# Picking out one of the crystals with the cubic perovskite structure by its minimum direct gap

Goal: find a crystal among 13 crystals with the cubic perovskite structure with a minimum direct gap of 0.41 eV ± 0.09 eV. Each candidate gets its own LDA (VWN) run in FLEUR. These runs start from structures that r2SCAN had already relaxed.

Each candidate's mean atomic mass is already available. The list:

```
candidate,mean atomic mass (u)
CsSnI3,126
KSnI3,108
CsPbF3,79
YAlO3,33
CsGeI3,117
CsPbI3,144
CsSnBr3,98
CsPbCl3,89
TaAgO3,67
KTaO3,54
CsGeBr3,89
CsCdBr3,97
CsHgF3,78
```

Earlier results for crystals with the cubic perovskite structure show that those with a higher mean atomic mass mostly have a smaller minimum direct gap. That guides which candidate to try.

Starting with YAlO3, the calculated minimum direct gap is 3.39 eV. The result is above the target, so the next candidate should have a higher mean atomic mass. CsGeI3 has 117 u and comes out at 0.56 eV. A straight line through the last two results puts the target at a mean atomic mass of about 121 u. Among the remaining candidates, CsSnI3 comes nearest, at 126 u. It gives 0.36 eV. This result fits, so this crystal is the answer and the search ends.